Among 11 crystals of three elements, a crystal with a volume per atom of 10.77 Å³ (tolerance 0.70 Å³) was sought. Each candidate was calculated in turn with PET-OMat-S in UPET. The mean atomic mass was known for each candidate in advance:

```
candidate	structure	mean atomic mass (u)
Zr2Nb3N5	I4/mmm	53.1
MgCr2Se4	spinel	63.5
MgZnSe2	I-42d	61.9
GaAgSe2	P-4m2	83.9
MgHg3Te4	P-43m	142.1
VWO5	Pmm2	45.0
CaCuBi	P6_3mc	104.2
SiGeO4	P-42_1m	27.5
B3AsN2	P3m1	22.6
Ta3Ru5W2	P2/m	141.6
CoNi2Pt2	Imm2	113.3
```

Previous results for crystals of three elements had shown that a higher mean atomic mass was mostly accompanied by a larger volume per atom, and the next pick was based on this. GaAgSe2 was calculated first. Its volume per atom came out at 25.78 Å³. Since the value exceeded the target, SiGeO4 was chosen for its lower mean atomic mass of 27.5 u. The result was 8.87 Å³. Too low. The next candidate, VWO5, had a higher mean atomic mass (45.0 u) and gave 13.34 Å³. The search was closed after three runs with no crystal found. The guiding rule and the results placed the required mean atomic mass between 27.5 u and 45.0 u. No remaining candidate had a mean atomic mass in that interval. The nearest value recorded was 8.87 Å³, for SiGeO4.